The task here is to find the biaxial strain in the (110) plane at which ScAl8Co4 (I4/mmm) has a mean nearest-neighbour distance of 2.4840 Å, allowing 0.0010 Å either way. The calculations use PBEsol in VASP 6.6.1. I can only run the calculation at the following settings: -1.6, -0.8, 0, +0.8 and +1.6 %.

I begin at 0 %, which gives 2.5059 Å. My result is too high at this point. Since stretching a crystal usually moves its atoms apart, the next setting should be -0.8 %. It gives 2.4946 Å.

From the last two runs, a straight line suggests about -1.55 %. I take -1.6 %, the nearest available setting, which gives 2.4834 Å. This is within the tolerance, so the search ends here.